**On the biaxial strain in the (001) plane required for a chosen band gap in VGaO4 (Pmc2_1)**

The task is to determine the biaxial strain in the (001) plane that brings the band gap of VGaO4 (Pmc2_1) to 1.47 eV ± 0.01 eV, by calculations with PBE in VASP. Only the settings -3, -2, -1 and 0 % can be computed.

The search begins at 0 %, which gives 1.36 eV.
A value too low at the extreme setting leaves settings on one side only. Of these, -2 % comes next. Its result is 1.47 eV.
The search ends here, after two runs. The result is within the tolerance.